A search among crystals of three elements for a target volume per atom

Calculations with PBE in VASP are used to find, among 13 crystals of three elements, a crystal with a volume per atom of 15.73 Å³, within 0.80 Å³. The candidates are treated one at a time. Values of the mean atomic mass, available beforehand for every candidate, are collected in the table below.

```
candidate            mean atomic mass (u)
Be5GeN2 (P3m1)                      18.21
TiTa3Si8 (P1)                       67.95
Li2TiO2 (P6/mmm)                    18.75
SnPb5Se6 (P-3m1)                   135.71
CsTlSe2 (P6_3/mmc)                 123.81
CaIn2As2 (P6_3/mmc)                 83.91
Be2HgN2 (I4/mmm)                    49.33
Be4Ga2C (P4mm)                      26.79
TaMnN2 (P6mm)                       65.98
HfSi2O6 (P1)                        36.74
NaSnS3 (R-3c)                       47.58
W2SnN3 (P6/mmm)                     88.07
Hf2NO (P4/mmm)                      96.75
```

The choice of candidates draws on earlier results for crystals of three elements, which indicate that a higher mean atomic mass mostly goes together with a larger volume per atom. Starting with Be4Ga2C, the calculated volume per atom is 14.07 Å³. This value is too low, so a crystal with a higher mean atomic mass is considered next: NaSnS3, whose mean atomic mass is 47.58 u. It gives 23.19 Å³. A linear estimate from the last two results puts the target near a mean atomic mass of 30.57 u. The closest remaining candidate is HfSi2O6 (36.74 u), which yields 16.00 Å³. As this value is within the tolerance of the target, the search is concluded, and this crystal is the one sought.